We now seek, among 13 films with (110) faces that contain oxygen, a crystal with a minimum direct gap of 4.05 eV, allowing 0.20 eV. The minimum direct gap is obtained with PBEsol in Quantum ESPRESSO for one candidate after another.

We begin from the mean nearest-neighbour distance of the candidates, available from earlier calculations and listed below.

| candidate | crystal structure | film | mean nearest-neighbour distance (Å) |
|---|---|---|---|
| TiTaO4(110) | I4_1md | 9.5 Å | 1.8996 |
| Mg2P2O7(110) | C2/m | 15.0 Å | 1.6262 |
| Cd2As2O7(110) | C2/m | 5.5 Å | 1.8068 |
| ScAsO4(110) | I4_1/amd | 4.8 Å | 1.7846 |
| ZnBeO2(110) | I-42d | 9.0 Å | 1.6857 |
| Zn2GeO4(110) | I-42d | 10.1 Å | 1.7952 |
| SiO2(110) | I-42d | 5.3 Å | 1.6291 |
| MgO(110) | rock salt | 8.9 Å | 2.0347 |
| ZrO2(110) | I4_1/amd | 5.7 Å | 1.9607 |
| LaTaN2O(110) | Fmmm | 11.2 Å | 2.0608 |
| Zn3SO2(110) | Cmc2_1 | 10.2 Å | 1.9973 |
| Si3SO5(110) | – | 11 Å, S at the surface | 1.6560 |
| AlPO4(110) | C222_1 | 10.2 Å | 1.5784 |

For films with (110) faces that contain oxygen, previous results indicate that the mean nearest-neighbour distance and the minimum direct gap tend to move in opposite directions, those with a larger mean nearest-neighbour distance mostly having a smaller minimum direct gap. We use this to pick candidates.

We begin with Mg2P2O7(110) and obtain 5.07 eV. The result lies above the target. We therefore turn to a crystal with a larger mean nearest-neighbour distance, namely Zn2GeO4(110) (1.7952 Å), and obtain 1.79 eV. A straight line through the last two points meets the target at a mean nearest-neighbour distance of about 1.6788 Å. The nearest candidate left, ZnBeO2(110) with 1.6857 Å, gives 2.87 eV. Since the value is too low, the next candidate is SiO2(110), with a smaller mean nearest-neighbour distance of 1.6291 Å. Its result is 4.15 eV. Its result lies within the tolerance of the target, so this is the crystal sought, found after four runs.